The mean nearest-neighbour distance of Co2Ni2RuSi10 (R3m) should come to 2.3301 Å, within 0.0020 Å. I search over the biaxial strain in the (0001) plane, with PET-OMat-S in UPET. The available settings are 0, +1.2, +2.4 and +3.6 %, and nothing in between.

I start at +1.2 %. It gives 2.3340 Å.

So far the result is too high. I know that stretching a crystal usually moves its atoms apart. That points to 0 %, and there I got 2.3248 Å. I found no setting within the tolerance. Between the neighbours 0 % and +1.2 % the result passes 2.3301 Å, at about +0.7 % if I draw a straight line. The nearer of the two is +1.2 %, with 2.3340 Å.